### On the biaxial strain in the (001) plane required for a target mean nearest-neighbour distance in TiCo (CsCl type)

Calculations with MACE-MPA-0 in MACE 0.3.16 serve to establish the biaxial strain in the (001) plane at which TiCo (CsCl type) attains a mean nearest-neighbour distance of 2.5797 Å, within 0.0010 Å. The available runs are restricted to the settings -3, -1.5, 0, +1.5 and +3 %.

A first calculation at 0 % gives 2.5832 Å.

As the current value is too high and stretching a crystal usually moves its atoms apart, the search moves to -1.5 %. The result there is 2.5768 Å.

No setting meets the tolerance. The target of 2.5797 Å lies between the results for the neighbouring settings -1.5 % and 0 %, but neither is close enough. The nearer of the two is -1.5 %, with 2.5768 Å. Linear interpolation between the two results reaches the target at about -0.8 %.